The following runs, performed with PBEsol+U in VASP, seek the strain along [0001] under uniaxial stress that brings the band gap of Zn3AlInO6 (R3m) to 1.70 eV, with a tolerance of 0.01 eV. The crystal structures had been relaxed with PBEsol before these calculations were performed. Calculations are available only at the following settings: -1, 0, +1 and +2 %.

A first calculation at -1 % returns 1.85 eV.

At the extreme setting used first, the value was too high. This leaves only the settings on one side to be tried. The run at +1 % gives 1.76 eV.

From the last two runs, a linear estimate puts the target at about +2.3 %. Of the settings available, +2 % lies closest, and there the result is 1.71 eV.

The result is within the tolerance, so no further run is needed. In total, three runs were made.